# Target Debye temperature among crystals of space group P4/nmm

Which of 15 crystals of space group P4/nmm has a Debye temperature of 190.2 K, within 10.0 K? I calculate the Debye temperature with PET-OMAD-S in UPET, one candidate at a time.

For each candidate, the volume per atom is available from earlier calculations:

```
candidate	volume per atom (Å³)
BaClF	22.687
KMgBi	32.907
HfGeSe	18.320
CaMgSi	22.709
CsLiS	24.966
TiV2N	11.358
LiBe2Ge2	14.196
SrIF	26.254
KMgP	24.505
HfSnSe	21.068
HfGeTe	20.794
LiBeAs	14.103
LiBeP	12.755
TaSiBi	19.210
HfGeS	16.913
```

My choice was guided by earlier results for crystals of space group P4/nmm. In these, a larger volume per atom mostly comes with a lower Debye temperature.

CaMgSi comes first, and its Debye temperature is 474.6 K. Since the value is above the target, I choose SrIF, whose volume per atom is larger at 26.254 Å³. Its result is 188.8 K. So this crystal is the one I was looking for, found after two runs.